Among 12 crystals of space group P4/nmm, we look for one whose minimum direct gap is 1.7 eV, to within 0.1 eV. Each candidate is calculated separately with HSE06, using VASP. The crystal structures were not relaxed with the same method. That step had already been done with r2SCAN.

Below, the candidates are listed with their mean atomic mass, which we know beforehand.

```
candidate  mean atomic mass (u)
LaBiTe2O                    124
La2PN                        81
NaMgBi                       85
LaCuSeO                      74
Al2GaN3                      28
NaMgP                        26
YScN2                        40
SrCuTeF                      74
SrHF                         36
KLaGeO4                      45
TiPbN2                       71
ScInN2                       47
```

Among crystals of space group P4/nmm, a higher mean atomic mass has mostly gone together with a smaller minimum direct gap in earlier results. This helps us decide which candidate to try next.

The first candidate is NaMgP, and its minimum direct gap comes out as 2.5 eV. The result is above the target. We therefore choose a candidate with a higher mean atomic mass, namely KLaGeO4 at 45 u, and obtain 3.5 eV. Against our rule of thumb, KLaGeO4 takes us away from the target. Other factors besides the mean atomic mass must matter, and we proceed with the search. Since the value is too high, the next candidate should have a higher mean atomic mass. We take NaMgBi, with 85 u, which gives 0.7 eV. The last two results give a linear estimate. The target should lie at a mean atomic mass of about 71 u. Among those left, TiPbN2 is closest at 71 u. It yields 1.2 eV. A linear estimate gives a mean atomic mass of about 57 u. Among the remaining candidates, ScInN2 comes closest at 47 u. It gives 1.7 eV. That matches the target of 1.7 eV, so this is the crystal we wanted, and the search is complete after five runs.